For SiO2 (P6_222), the aim is a minimum direct gap of 5.681 eV, within 0.008 eV, and the quantity to be varied is the strain along [0001] under uniaxial stress. The calculations were carried out at the LDA level in ABINIT 10.8.3. All structures had been relaxed beforehand at the r2SCAN level. Calculations are, however, available only at 0, +1, +2 and +3 %, so the answer must be drawn from these settings alone.

A first calculation at +2 % produces 5.580 eV.

The result lies below the target, but one run cannot indicate the direction to move. A second run at 0 % gives 5.686 eV.

After two runs, the setting 0 % yields 5.686 eV, which satisfies the target of 5.681 eV.